This page follows a search among 8 crystals that contain magnesium for a formation energy of −2.13 eV/atom, within 0.08 eV/atom. Each candidate gets its own MACE-MPA-0 calculation in MACE 0.3.16. The following table gives the mean nearest-neighbour distance of the candidates, taken from earlier calculations.

```
candidate	structure	mean nearest-neighbour distance (Å)
Mg2TiO4	P-3m1	1.9071
Mg6TeSe4S	P3m1	2.5877
Mg2Cd2SiGeO8	Imm2	1.8675
MgCuS2	P-6m2	2.3612
Mg2Co3Ni3C2	P-4m2	2.0438
MgCd	R-3m	3.0704
Mg12Co5Ni	C222	2.6393
Mg6TeSe3S2	Pm	2.5499
```

Among crystals that contain magnesium, a larger mean nearest-neighbour distance mostly goes with a higher formation energy, according to earlier results. This guides which candidate we try. We begin with MgCuS2 and obtain a formation energy of −0.57 eV/atom. Since the value is too high, we try Mg2Cd2SiGeO8, which has a smaller mean nearest-neighbour distance (1.8675 Å). It gives −2.13 eV/atom. This crystal matches the target of −2.13 eV/atom, and the search ends.